This section asks which of 11 crystals of three elements reaches a density of 6.404 g/cm³, to within 0.200 g/cm³. Candidates are calculated one by one with PBEsol in VASP 6.6.1.

The mean atomic mass of each candidate is already known and listed below.

\begin{tabular}{lr}
\hline
candidate & mean atomic mass (u) \\
\hline
YInAg2 (Heusler) & 105 \\
MnFe3N (Pm-3m) & 47 \\
InB3N4 (P-43m) & 25 \\
Al3GaSe6 (R-3) & 62 \\
CuIr2W (P4/mmm) & 158 \\
VCu4O4 (I-4) & 41 \\
CdTiO3 (I4/mcm) & 42 \\
HfTiGe2 (Pmma) & 93 \\
V2GeSn (Pmmm) & 73 \\
Fe2PbO4 (Ama2) & 55 \\
Sc2AlSi2 (Immm) & 35 \\
\hline
\end{tabular}

Earlier results for crystals of three elements point to a relation between mean atomic mass and density. A higher mean atomic mass mostly comes with a higher density. The search is guided by this relation.

The first candidate, CuIr2W, gives 18.937 g/cm³. Since the result lies above the target, a crystal with a lower mean atomic mass is taken next: VCu4O4, at 41 u, which gives 6.191 g/cm³. A straight line through the last two results puts the target at a mean atomic mass of about 43 u. Of the crystals left, CdTiO3 comes nearest (42 u) and gives 6.274 g/cm³. With this result, the target of 6.404 g/cm³ is met within the tolerance. The crystal sought has thus been found.